To find which of 12 films with (010) faces has an ionisation energy of 5.48 eV within 0.10 eV, calculations with optB86b-vdW in VASP 6.6.1 were carried out candidate by candidate. The geometries were taken from an earlier relaxation with r2SCAN.

The following table gives the band gap of the candidates, taken from earlier calculations.

```
candidate	crystal structure	film	band gap (eV)
Ge2SiN4(010)	P2_1/m	6.0 Å	1.4
Si2GeSnC2(010)	Cm	6.9 Å	0.2
TaInO4(010)	P2/c	11.6 Å	3.1
Sn2Pb3S5(010)	C2/m	11.7 Å	1.2
CsO(010)	Immm	12.7 Å	0.7
KClO3(010)	P2_1/m	11.2 Å	5.1
PbTe(010)	NiAs type	15.5 Å	0.4
In3SbAsP(010)	Cm	4.4 Å	1.4
Cd3SeS2(010)	Imm2	12.6 Å	1.2
K4HfCS6(010)	Imm2	5.7 Å	1.9
Na3PN2O6(010)	Imm2	15.7 Å	2.4
HgP4(010)	P2_1/c	15.6 Å	0.5
```

For films with (010) faces, earlier results indicate that the ionisation energy is mostly higher where the band gap is larger. This was taken into account when the candidates were chosen.

For CsO(010), the first candidate, the calculation gave 2.42 eV.

A crystal with a larger band gap was needed after this low value, and TaInO4(010), at 3.1 eV, was calculated, giving 7.16 eV.

The two most recent results, joined by a straight line, point to a band gap of roughly 2.2 eV. Na3PN2O6(010), with 2.4 eV, is the nearest remaining candidate, and its calculation gave 5.45 eV.

This crystal is thus the one that was looked for, and no further candidates were calculated.